We ask which of 11 films with (100) faces has an ionisation energy of 4.81 eV, within 0.10 eV, and calculate the ionisation energy one candidate at a time with PBE in Quantum ESPRESSO 7.5.

Previous calculations supply the mean nearest-neighbour distance for each candidate, listed here.

| candidate | crystal structure | film | mean nearest-neighbour distance (Å) |
|---|---|---|---|
| Al2GaInN4(100) | I-4 | 6.9 Å | 1.8748 |
| Sc2GeTe4(100) | I-4m2 | 8.9 Å | 2.8158 |
| Mg2Zn2ClF7(100) | – | 13 Å, Cl at the surface | 2.0591 |
| LuYV2O8(100) | I-4m2 | 7.1 Å | 1.7945 |
| HfTiO4(100) | P-42_1m | 9.5 Å | 1.8986 |
| SnO2(100) | Pbcn | 7.2 Å | 2.0323 |
| ScIn2N3(100) | Cmc2_1 | 10.7 Å | 2.1008 |
| CuBiSCl2(100) | Cmcm | 6.0 Å | 2.4229 |
| ZrHfO4(100) | I-4m2 | 4.0 Å | 2.0098 |
| NbAlO4(100) | C2/m | 17.5 Å | 1.8733 |
| BaSn2PbO6(100) | I-42m | 5.8 Å | 2.1169 |

The choice follows a trend in earlier results for films with (100) faces: a larger mean nearest-neighbour distance usually comes with a lower ionisation energy. The search starts with SnO2(100) and yields 7.93 eV. Since the value lies above the target, we choose a larger mean nearest-neighbour distance and calculate Sc2GeTe4(100) (2.8158 Å), which gives 4.78 eV. It is the crystal the search is after, so no further candidate is checked.